The question is which of 12 crystals that contain tellurium has a formation energy of −0.2812 eV/atom, to within 0.0600 eV/atom. Candidates are calculated one after the other with MACE-MPA-0+D3(BJ) in MACE. For each candidate the mean atomic mass is known in advance, as listed below.

| candidate | mean atomic mass (u) |
|---|---|
| SiGeBi2Te6 (P31m) | 128.43 |
| AlIn7Te2Se3S3 (P3m1) | 88.69 |
| Mg2Hg4Te3Se3 (P3m1) | 122.56 |
| Ga2TeSe (Cm) | 86.50 |
| K2LaYTe4 (C2/m) | 102.05 |
| Ga2HgTe4 (I-4) | 121.49 |
| ZnCd4TeSe4 (R3m) | 95.85 |
| Bi4Te3S3 (P2/m) | 131.49 |
| HgPbTeSe (R3m) | 153.59 |
| Cd3Te3O10 (P2_1) | 55.00 |
| Mg6TeSeO12 (R-3) | 27.22 |
| As4Te4SeS (P2/m) | 92.11 |

Earlier results for crystals that contain tellurium show that a higher mean atomic mass mostly goes with a higher formation energy. This trend guides the choice of candidates.

The first candidate is ZnCd4TeSe4. Its formation energy comes out as −0.5224 eV/atom. The value falls short of the target, so the search moves to a higher mean atomic mass. The next candidate, Ga2HgTe4, has 121.49 u. It yields −0.2623 eV/atom. It meets the target of −0.2812 eV/atom within the tolerance. The search ends after two runs.